A density of 2.339 g/cm³, within 0.400 g/cm³, was sought among 14 crystals of space group P-3m1 by calculating one candidate at a time with PET-MAD-S 1.6 in UPET.

The following table gives the known mean atomic mass of every candidate.

```
candidate   mean atomic mass (u)
ZnCu3Pd2                      78
TaMo2N3                       69
SrZn2Sb2                      92
Cs2TiF6                       48
CuAu2Sn3                     136
Ba3HfSn2O9                    65
Ca2PF                         33
Si3C                          24
CdAg2Au                      131
CaMg2As2                      48
Ba2Ag2BiSb                   137
Ge2SnS3                       60
Mg2Sb3                        83
ZrCu2P2                       56
```

In the search, use was made of the tendency, seen in earlier results for crystals of space group P-3m1, of a higher mean atomic mass to go mostly with a higher density. For SrZn2Sb2, the first candidate, the calculation gave 5.645 g/cm³. Too high a result led to the choice of a crystal with a lower mean atomic mass, namely ZrCu2P2 (56 u), which yielded 6.030 g/cm³. Against the rule of thumb, ZrCu2P2 led away from the target. The mean atomic mass is thus not the sole factor, and further candidates were considered. A crystal with a lower mean atomic mass was needed after this high value, and Si3C, at 24 u, was calculated, giving 2.405 g/cm³. With this, the sought crystal was found after three runs in total.